For SrSnO3 (Imma), we search for the pressure that yields a mean nearest-neighbour distance of 2.135 Å within 0.002 Å, running PET-MAD-S 1.6 calculations in UPET. We restrict the runs to 0, 2.5, 5, 7.5 and 10 GPa, and no intermediate settings are computed.

The search starts at 0 GPa, where the result is 2.145 Å. The value so far is too high. Since pressure usually brings the atoms closer together, the search moves to 5 GPa, which gives 2.123 Å. A straight line through the last two runs reaches the target at about 2.3 GPa. The nearest available setting is 2.5 GPa, and it gives 2.134 Å. This is within the tolerance of the target value, so the search ends.